The band gap of KTaS3 (R3m) depends on the pressure, and the task is to find the setting at which it equals 0.27 eV within 0.03 eV. All calculations use r2SCAN in GPAW. The calculations are possible at the settings 0, 2, 4, 6 and 8 GPa and at no others.

The first calculation, at 2 GPa, gives 0.61 eV.

This is too high, and a single run does not show which way the setting should move, so a second run is made at 6 GPa. It gives 0.36 eV.

By a linear estimate from the two most recent runs, the target lies at about 7.4 GPa. The calculation at the nearest available setting, 8 GPa, gives 0.28 eV.

This result lies close enough to the target, so no further runs are needed.